Among 10 crystals of space group P3m1, we look for a density of 7.458 g/cm³ with a tolerance of 0.200 g/cm³. The density of each candidate is calculated with r2SCAN+rVV10 in VASP 6.6.1, one at a time.

We already know the mean atomic mass of each candidate. These values are listed here.

| candidate | mean atomic mass (u) |
|---|---|
| Ga2In2SbP3 | 73.0 |
| TaNbTeSe3 | 106.4 |
| Mo4Te6SeS | 105.0 |
| Ga4SbN3 | 55.3 |
| GeBi2Sb2S7 | 79.9 |
| HfTaNb2C2 | 94.9 |
| W2Se3S | 106.1 |
| GaBP2 | 35.6 |
| ScGe2BiTe5 | 115.2 |
| TiPt2Te3Se3 | 117.5 |

For crystals of space group P3m1, earlier results give a useful rule: when the mean atomic mass is higher, the density is mostly higher too. The choice below follows this rule.

The first candidate is GeBi2Sb2S7. Its density comes out as 5.471 g/cm³. To raise the result, we choose a higher mean atomic mass. The candidate TaNbTeSe3 (106.4 u) gives 7.456 g/cm³. So the answer is TaNbTeSe3, with 7.456 g/cm³, found after two runs.